**Matching a wanted ionisation energy within films that contain magnesium**

Among 14 films that contain magnesium, we seek one whose ionisation energy equals 6.05 eV within 0.10 eV, evaluating the candidates one after another with PBEsol in VASP 6.6.1.

The table below gives the mean nearest-neighbour distance of each candidate, taken from earlier calculations.

| candidate | crystal structure | film | mean nearest-neighbour distance (Å) |
|---|---|---|---|
| MgHgTe2(11-20) | R3m | 4.6 Å | 2.7304 |
| Mg3Zn2CdTe6(10-10) | P31m | 13.4 Å | 2.6682 |
| Sr2MgWO6(100) | I4/m | 8.3 Å | 1.9851 |
| MgHgTeSe(11-20) | P3m1 | 4.4 Å | 2.5875 |
| MgCd2Te2Se(11-20) | P3m1 | 8.9 Å | 2.6635 |
| MgCdSe2(110) | I-42d | 10.6 Å | 2.5519 |
| MgZn2HgS4(11-20) | P3m1 | 7.8 Å | 2.3304 |
| Mg2As2O7(110) | C2/m | 10.2 Å | 1.7613 |
| MgZn2CdO4(010) | Cm | 5.0 Å | 1.9330 |
| MgCdS2(11-20) | – | 8 Å, S at the surface | 2.4166 |
| MgZn2CdS4(11-20) | R3m | 3.9 Å | 2.2855 |
| MgGeO3(100) | C2/m | 5.3 Å | 1.8617 |
| Mg2Sn(110) | antifluorite | 14.3 Å | 2.8900 |
| Mg2Si(111) | antifluorite | 18.3 Å | 2.7154 |

Earlier results for films that contain magnesium show that those with a larger mean nearest-neighbour distance mostly have a lower ionisation energy, and this guided the choice of candidates.

For the first candidate, MgCd2Te2Se(11-20), the calculation gives 5.55 eV.

The value falls short of the target, so the next candidate has a smaller mean nearest-neighbour distance. This is MgCdS2(11-20), with 2.4166 Å, and it gives 6.30 eV.

From the last two results, a linear estimate suggests a mean nearest-neighbour distance of about 2.4989 Å. Among the remaining crystals, MgCdSe2(110) (2.5519 Å) lies nearest and gives 6.00 eV.

This is the crystal that was sought, and the search ends here.